**Selecting from films that contain oxygen by electron affinity**

The aim is to find, among 13 films that contain oxygen, a crystal whose electron affinity is 4.57 eV to within 0.10 eV. Candidates are calculated one after another using PBE in GPAW 26.7.0. The geometries were not optimised in these runs but taken from relaxations performed with PBEsol. Values of the band gap, known from earlier calculations, are listed for all candidates below.

| candidate | crystal structure | film | band gap (eV) |
|---|---|---|---|
| AlGaO3(10-11) | R-3 | 8.1 Å | 2.834 |
| RbSO2F(001) | P2_1/m | 6.8 Å | 4.416 |
| LiTaO3(11-20) | R3c | 10.3 Å | 3.484 |
| TaAlO4(010) | Pbcn | 11.3 Å | 3.202 |
| SiGeO4(100) | P-42_1m | 8.6 Å | 2.875 |
| MgBeO2(11-20) | P3m1 | 13.5 Å | 3.442 |
| ScGa2InO6(10-10) | P-3m1 | 8.6 Å | 1.881 |
| Ti2SO3(001) | – | 9 Å, S at the surface | 2.017 |
| LiNbO3(11-20) | R-3 | 10.4 Å | 3.738 |
| HfGeO4(101) | I4_1/a | 8.8 Å | 3.328 |
| GaPO4(100) | I-4 | 7.4 Å | 3.232 |
| SnO2(001) | rutile | 4.8 Å | 0.544 |
| Mg2SnO4(010) | Pbam | 14.7 Å | 2.958 |

Previous calculations on films that contain oxygen show that a smaller electron affinity is mostly found together with a larger band gap. The next candidate is chosen with this in mind. Calculation begins with TaAlO4(010), which gives 3.85 eV. The result is too low, so a crystal with a smaller band gap is taken next: AlGaO3(10-11), with a band gap of 2.834 eV. It gives 4.38 eV. The value lies below the target. Moving to a smaller band gap, the next choice is ScGa2InO6(10-10) (band gap: 1.881 eV), with the result 4.54 eV. This candidate satisfies the target within the tolerance, which completes the search after three runs.